The question addressed was which of 9 crystals of two elements attains a maximum atomic spin moment of 2.012 μB, within 0.060 μB. The maximum atomic spin moment was calculated successively for single candidates, using optB88-vdW with SIESTA 5.4.2. The table below gives the density of states near the Fermi level of each candidate, as obtained in earlier calculations.

\begin{tabular}{lrr}
\hline
candidate & structure & DOS within 0.2 eV of the Fermi level (states/eV per atom) \\
\hline
MnGa & P4/mmm & 0.5 \\
NiPt3 & Cu3Au type & 1.7 \\
FePd3 & Cu3Au type & 0.9 \\
FeO & P4\_2/mmc & 1.0 \\
MnFe3 & Cmmm & 1.0 \\
MnNi3 & Cu3Au type & 1.1 \\
CoPt3 & Cu3Au type & 1.5 \\
FeNi3 & Cu3Au type & 0.8 \\
MnPd & CsCl type & 0.6 \\
\hline
\end{tabular}

In earlier results for crystals of two elements, candidates with a higher density of states near the Fermi level mostly showed a smaller maximum atomic spin moment. The search is directed accordingly. NiPt3 was calculated first, yielding a maximum atomic spin moment of 0.756 μB. Since the last result was too low, a candidate with a lower density of states near the Fermi level was taken. For MnNi3 (1.1 states/eV per atom), 3.169 μB was obtained. A linear estimate from the last two results placed the target at a density of states near the Fermi level of about 1.4 states/eV per atom. The nearest candidate left was CoPt3 (1.5 states/eV per atom), which gave 1.912 μB. The search was ended without a match. From the results obtained so far and the rule by which the search was guided, the density of states near the Fermi level of the wanted crystal is expected to lie between 1.1 states/eV per atom and 1.5 states/eV per atom, but none of the untried candidates falls in that interval. The closest result was obtained for CoPt3, with 1.912 μB.